The mean nearest-neighbour distance is to be calculated with r2SCAN in GPAW 26.7.0, one crystal at a time, until one of 12 crystals that contain niobium is found with a value of 2.79 Å, within 0.02 Å. The table gives the known mean atomic mass of all candidates.

| candidate | structure | mean atomic mass (u) |
|---|---|---|
| Ta2NbGe6 | C222 | 99 |
| NbSnPb2O6 | P4mm | 72 |
| NbNiSi2Ge2 | C2 | 59 |
| TaNbN2 | Imm2 | 75 |
| NbAl5AgW2 | Fmm2 | 78 |
| Nb6AlIn | Pm-3 | 87 |
| Hf2NbNiSi4 | Pm | 78 |
| NbCo2Ni | P4/mmm | 67 |
| KNbSe3 | R3m | 74 |
| NbIr3 | Cu3Au type | 167 |
| TaNbSb2 | Cm | 129 |
| Nb5MoAs3C3 | P3m1 | 68 |

A guide for the search comes from earlier results for crystals that contain niobium. Within this group, a higher mean atomic mass mostly goes with a larger mean nearest-neighbour distance.

Candidate 1 is KNbSe3, giving 2.63 Å. Since the value is too low, the next crystal should have a higher mean atomic mass. The choice is Ta2NbGe6, at 99 u, and it yields 2.66 Å. Because the last result falls short of the target, TaNbSb2 is taken next for its higher mean atomic mass of 129 u. Its result is 2.79 Å. The deviation is within the tolerance. The crystal sought has therefore been found after three runs.